This search looks for the share of In replaced by Al that brings the lattice parameter b of In6SbAs4P (Cm) to 12.56 Å, to within 0.04 Å, using PBEsol calculations in the unnamed plane-wave code. Runs are available only at the following settings: 0, 33.3, 50, 83.3 and 100 %.

The first run, at 33.3 %, gives 12.66 Å. With one result too high and no direction known, the next run goes to 0 %. It gives 12.95 Å.

Drawing a straight line through the last two results puts the target near 45 %. The next run uses 50 % and gives 12.54 Å. The target of 12.56 Å is met within the tolerance after three runs.